# Search among crystals that contain bismuth for a target band gap

The aim was to find, among 13 crystals that contain bismuth, one whose band gap is 0.28 eV to within 0.06 eV. I used PBEsol in FLEUR and calculated one candidate at a time. I had relaxed the crystal structures with PBE+D3(BJ) before these calculations. For all candidates, the mean atomic mass was known beforehand. It is listed here.

```
candidate    structure  mean atomic mass (u)
NaBiCl4           C2/m                    62
BiSbS3            C2/m                    85
Bi2Se2S           P2/m                   122
MnBi2Te4          R-3m                   140
BiSe         rock salt                   144
Bi3TeSe2         P-3m1                   152
BiSb3Te2Se4         Pm                   115
BiAsTeSe2          R3m                   114
Bi6TeSe5          P3m1                   148
LiBiNF             R3m                    62
BiSe            P2_1/c                   144
BiSbTe2S           R3m                   124
BiSe         NiAs type                   144
```

I relied on a trend seen in earlier results for crystals that contain bismuth: where the mean atomic mass is higher, the band gap mostly falls.

I started with Bi3TeSe2, which gives 0.00 eV. That is too low, so I turned next to a crystal with a lower mean atomic mass: BiSe (rock salt), whose mean atomic mass is 144 u. It gives 0.00 eV. Too low, so I looked for a lower mean atomic mass and took MnBi2Te4 (140 u). The result is 0.27 eV. This is the crystal sought, with a value that matches 0.28 eV within the tolerance.